This entry records the search for a crystal, among 10 crystals of space group I-4, with a formation energy of −2.7753 eV/atom, within 0.1000 eV/atom. The formation energy is calculated with PBEsol in Quantum ESPRESSO 7.5, one candidate at a time.

The table below gives the known mean atomic mass for every candidate.

```
candidate   mean atomic mass (u)
CdCu2GeSe4                  78.5
AlInCu2S4                   49.6
Zr2TiSiO8                   32.2
Al2HgTe4                   109.3
BeSe4S                      59.5
BaCaTiSnO6                  44.0
LiLaW2S8                    64.2
LaScAlInO6                  42.2
Ga2HgS4                     66.9
ZnIn2Te4                   115.1
```

Among crystals of space group I-4, earlier results indicate that a higher mean atomic mass mostly goes with a higher formation energy. The choice of candidates follows this trend. For the first candidate, Zr2TiSiO8, the calculation yields −3.2722 eV/atom. Too low. The search turns to BaCaTiSnO6, whose mean atomic mass of 44.0 u is higher, and finds −2.7401 eV/atom. The deviation from the target is within the tolerance, which identifies this crystal as the one sought.